## The electron affinity of films with (111) faces compared with a target value

Using PBEsol in Quantum ESPRESSO 7.5, we calculate the electron affinity of 11 films with (111) faces one by one until one reaches 2.9 eV, within 0.1 eV. For each candidate, the band gap is already known from previous calculations:

| candidate | crystal structure | film | band gap (eV) |
|---|---|---|---|
| Ag8SO3(111) | – | 11 Å, S at the surface | 0.628 |
| Na3AgO2(111) | – | 13 Å, Ag at the surface | 0.157 |
| Mg3P2(111) | Pn-3m | 6.9 Å | 1.357 |
| Si3F(111) | – | 9 Å, H-capped, F at the surface | 0.766 |
| LaB6(111) | Pm-3m | 4.8 Å | 0.176 |
| Mg2Si(111) | antifluorite | 11.0 Å | 0.479 |
| CaCl2(111) | fluorite | 11.5 Å | 5.018 |
| Ca2OsH6(111) | Fm-3m | 16.5 Å | 2.655 |
| SrF2(111) | fluorite | 6.6 Å | 6.415 |
| Sr3Cl2F4(111) | – | 10 Å, Cl at the surface | 5.383 |
| BaCl2(111) | fluorite | 8.4 Å | 5.446 |

Within films with (111) faces, the electron affinity has mostly been smaller where the band gap is larger, according to earlier results. This rule, limited to films with (111) faces, steers the choice of candidates.

1. The first candidate is Ca2OsH6(111), with an electron affinity of 1.2 eV.
2. The value is too low. A smaller band gap should help, so Na3AgO2(111) (0.157 eV) is next. Its result is 4.3 eV.
3. A linear estimate through the last two results gives a band gap of about 1.285 eV. Next is Mg3P2(111), with 1.357 eV, the closest among the remaining candidates. The result is 2.9 eV.

That is within the tolerance of the target, and this crystal is the one we wanted.